We look for the pressure that gives CO2 (Pnma) a minimum direct gap of 8.223 eV, within 0.009 eV. Each run is a TPSSh calculation in VASP. The crystal structures were relaxed beforehand with a different method, HSE06+D3. Runs were possible at a fixed set of settings only. These were 0, 1, 2, 3 and 4 GPa.

The first run is at 0 GPa. It gives 8.115 eV.
The search began at an extreme setting. The result came out too low. Only settings on one side can raise it, so 1 GPa is next. The new value is 8.178 eV.
A linear estimate puts the target at roughly 1.7 GPa. We try 2 GPa, the nearest setting, and get 8.221 eV.
That is within the tolerance, and the search ends.